For CoNiAs2 (Pmma), we vary the share of As replaced by P and calculate the lattice parameter c with PBE in VASP 6.6.1 until it meets 6.251 Å, within 0.020 Å. Our setup supports runs at 0, 25, 50, 75 and 100 % only.

The search begins at 75 %, with a result of 5.959 Å. To find the direction after a result below the target, we run at 100 % and obtain 5.883 Å. Since the last step led away from the target, the next run goes to the opposite side, at 50 %, and returns 6.043 Å. Continuing in the same direction, we run at 0 %, which returns 6.241 Å. The result matches the target of 6.251 Å within the tolerance, and the search stops after four runs.

The table below lists all runs described above in the order in which they were made.

```json
[
  {"share replaced (%)": 75, "c (Å)": 5.959},
  {"share replaced (%)": 100, "c (Å)": 5.883},
  {"share replaced (%)": 50, "c (Å)": 6.043},
  {"share replaced (%)": 0, "c (Å)": 6.241}
]
```